**Point defects in crystals that contain nitrogen: selection by change in volume per atom**

To identify which of 14 point defects in crystals that contain nitrogen had a change in volume per atom of 4.14 % within 0.20 %, the candidates were calculated individually with PBEsol in the unnamed code. The following table records the distance to the site's neighbours of the candidates, taken from calculations made earlier.

| candidate | crystal structure | defect | mean distance to neighbours (Å) |
|---|---|---|---|
| Hf2CN4 | P-3m1 | Zr-doped, cell of 28 atoms | 2.1067 |
| Hf3N4 | I-43d | 4.17% Pd | 2.3562 |
| AlGa3P2N2 | Cm | S-doped, cell of 32 atoms | 2.3896 |
| In3AsPN | P3m1 | Te-doped, cell of 54 atoms | 2.7872 |
| MoN | P6_3mc | La-doped, cell of 32 atoms | 2.3746 |
| VWN2 | Pmm2 | Ti-doped, cell of 32 atoms | 2.1220 |
| Ga2AsN | P3m1 | S-doped, cell of 32 atoms | 2.4566 |
| HfTi2N3 | P-3m1 | Cl-doped, cell of 24 atoms | 2.4055 |
| CrMoCN | P-6m2 | Si-doped, cell of 32 atoms | 2.2617 |
| CuCSN | R3m | B-doped, cell of 52 atoms | 1.2667 |
| ZnCN2 | I-42d | Se-doped, cell of 32 atoms | 1.9098 |
| InBiC3N6 | R3c | Si-doped, cell of 44 atoms | 1.8943 |
| HfTaN2 | Amm2 | 8.33% Zr | 2.2486 |
| TaMoN | P4/nmm | 25% As | 2.8250 |

Among point defects in crystals that contain nitrogen, a larger distance to the site's neighbours had been found mostly to go with a larger change in volume per atom in earlier results. The search made use of this trend.

The first calculation, for Zr-doped Hf2CN4, yielded 0.21 %.

Being too low, the result led to the choice of Hf3N4 with 4.17% Pd, a crystal with a larger distance to the site's neighbours of 2.3562 Å, which yielded 0.37 %.

The value lay below the target, so the search moved to a larger distance to the site's neighbours. For S-doped Ga2AsN, with 2.4566 Å, the calculation gave 4.99 %.

By a linear estimate from the two latest results, the target corresponds to a distance to the site's neighbours of about 2.4381 Å. The closest remaining candidate, Cl-doped HfTi2N3 at 2.4055 Å, yielded 4.87 %.

The value lay above the target, so the search moved to a smaller distance to the site's neighbours. For La-doped MoN, with 2.3746 Å, the calculation gave 4.23 %.

This result identified the crystal that had been sought, after five runs.